# Searching crystals of three elements for a target mean nearest-neighbour distance

Using SevenNet with SevenNet-0, we go through 12 crystals of three elements, one at a time, to find a mean nearest-neighbour distance of 2.11 Å within 0.03 Å. We already have the mean atomic mass for all candidates, as listed below.

```
candidate         mean atomic mass (u)
Si3SnO8 (P-4m2)                   27.6
NaCuO (I4/mmm)                    34.2
W2MoO9 (Cmmm)                     50.6
TaAlS4 (I4_1md)                   56.0
Pb6Te5O (C2/m)                   158.1
Al7GaN8 (Pmm2)                    23.2
TaCrO4 (Cmcm)                     49.5
ZnIn2O4 (spinel)                  51.3
Fe2CoNi5 (Pmmm)                   58.0
GaInO3 (R-3c)                     46.5
Al2WMo5 (P-4m2)                   89.7
TaPO (P2_1/c)                     76.0
```

For crystals of three elements, earlier results suggest a simple guide: a higher mean atomic mass usually comes with a larger mean nearest-neighbour distance. The search begins with TaAlS4, which gives 2.38 Å. That is too high, so the next candidate should have a lower mean atomic mass: NaCuO, with 34.2 u. It gives 2.02 Å. Linear estimate from the last two results: a mean atomic mass of about 39.6 u. The nearest remaining candidate is GaInO3, with 46.5 u, and it gives 2.03 Å. Since the result is below the target, we pick a crystal with a higher mean atomic mass, namely ZnIn2O4 (51.3 u). It gives 2.10 Å. That matches the target of 2.11 Å, so this is the crystal we were looking for, found after four runs.